# Finding the thickness of a hydrogen-capped film with (110) faces that gives Si (diamond) a wanted band gap

For Si (diamond), we search for the thickness of a hydrogen-capped film with (110) faces that yields a band gap of 1.73 eV, allowing a deviation of 0.03 eV. Each trial is a calculation with r2SCAN in VASP. Before these calculations, the crystal structures had been relaxed with a different method, namely PBE. For this question we are restricted to runs at 5.8, 9.7, 13.6 and 17.4 Å.

Starting at 13.6 Å, we obtain 1.15 eV.

This is too low, and a single run does not tell us which way to move, so a second run is made at 5.8 Å. It gives 1.75 eV. With this result inside the tolerance, the search stops, having taken two runs in total.